This search fixes the thickness of a film with (11-20) faces for which MgZnO2 (R3m) reaches an electron affinity of 2.79 eV, give or take 0.01 eV. Calculations: PBE0@PBE, GPAW. The structures come from an earlier relaxation with PBEsol, a different method from the one used here. We can run the calculations only at 4.9, 6.5, 8.1 and 9.7 Å.

We start at 9.7 Å and get 3.02 eV. Since the first run already uses an extreme setting and its value is too high, the search can only move one way. 6.5 Å is next and gives 2.91 eV. The last step goes the right way but not far enough. We move on to 4.9 Å and get 2.79 eV. The result falls within the tolerance, and the search ends.